**Tuning the mean nearest-neighbour distance of PbBi2Te4 (I-4m2) by pressure**

At which pressure does the mean nearest-neighbour distance of PbBi2Te4 (I-4m2) come to 3.054 Å, within 0.006 Å? Calculations with PBEsol+SOC in the unnamed plane-wave code are used to answer this. The available settings are limited to 0, 1.5, 3 and 6 GPa.

At 0 GPa, the first calculation gives 3.125 Å. The value so far is too high. Since pressure usually brings the atoms closer together, the next setting is 3 GPa, which gives 3.052 Å.

This meets the target within the tolerance. The search ends after two runs. Interpolated between the runs, the setting for exactly 3.054 Å is about 2.92 GPa.